**Finding the biaxial strain in the (0001) plane that gives ScAlN2 (R-3m) a target density**

Here we search for the biaxial strain in the (0001) plane that brings the density of ScAlN2 (R-3m) to 4.388 g/cm³ within 0.009 g/cm³, using PBEsol in Quantum ESPRESSO. Only -2.4, -1.6, -0.8 and 0 % can be chosen as settings for a run.

Our first calculation is at 0 %. It gives 4.268 g/cm³.

At this point the value is too low. Recall that stretching a crystal usually lowers its density. Following this, we move to -1.6 %, which gives 4.382 g/cm³.

At -1.6 % we get 4.382 g/cm³, which meets the target of 4.388 g/cm³. The search took two runs.